Runs with PW91 in SIESTA 5.4.2 determine the biaxial strain in the (010) plane at which CuSbSe2 (Pnma) has a density of 5.971 g/cm³, within 0.009 g/cm³. Runs are possible at -3, -2, -1 and 0 % only.

A first run at -1 % returns 5.852 g/cm³. So far the result is too low, and stretching a crystal usually lowers its density. The next run therefore uses -2 % and yields 5.912 g/cm³.

A straight line through the two latest results meets the target near -3.0 %. The closest available setting is -3 %, which gives 5.967 g/cm³. This meets the target: -3 % gives 5.967 g/cm³, after three runs.